At which pressure does the maximum zone-centre phonon frequency without LO shift of Si5Ge (P3m1) reach 503 cm⁻¹, within 1 cm⁻¹? We answer this with PBEsol calculations in GPAW. The settings you can choose from are 0, 1, 2 and 3 GPa, and nothing in between can be run.

At 2 GPa, the first calculation gives 509 cm⁻¹. We are above the target. To find out which direction helps, we run at 1 GPa as well, which gives 504 cm⁻¹. That is close enough to the target of 503 cm⁻¹, and we stop after two runs.